**The band gap of crystals of space group I-4 compared with a target value**

The task is to find, among 15 crystals of space group I-4, one with a band gap of 1.849 eV, to within 0.100 eV. Each candidate is calculated separately with PBE in GPAW 26.7.0. Earlier calculations give the formation energy for every candidate, as listed below.

```
candidate	formation energy (eV/atom)
GaCuBS4	-0.396
SrCaTiSnO6	-2.640
Ag2SnPbSe4	-0.276
ZrHfTiGeO8	-2.882
Hf5GeN8	-1.115
SrZrSnPbO6	-2.353
Be2SiGeAs4	-0.196
Li2AlGaTe4	-0.677
AlAsO4	-1.915
SrCaWMoO8	-2.603
GaCuBSe4	-0.265
HfTiGe2O8	-2.346
MgCu2GeTe4	-0.274
Ca2WMoO8	-2.597
GaCuBTe4	-0.023
```

Earlier data on crystals of space group I-4 show a tendency that helps here. Those with a higher formation energy mostly have a smaller band gap, and the next candidate is chosen accordingly.

The first calculation, for HfTiGe2O8, gives a band gap of 2.599 eV. Because this is too high, we try AlAsO4, which has a higher formation energy (-1.915 eV/atom), and obtain 4.262 eV. The result for AlAsO4 moved away from the target, against the rule of thumb, so the formation energy is not all that counts. The search continues. Since the result lies above the target, we turn to a crystal with a higher formation energy. This is Be2SiGeAs4, at -0.196 eV/atom, and it gives 0.590 eV. A linear estimate from the last two results places the target near a formation energy of -0.785 eV/atom. The closest remaining candidate is Li2AlGaTe4, at -0.677 eV/atom. It gives 1.716 eV. The value is too low. A lower formation energy should help, so Hf5GeN8 (-1.115 eV/atom) is next. Its result is 1.803 eV. That is within the tolerance of the target, and this crystal is the one we wanted.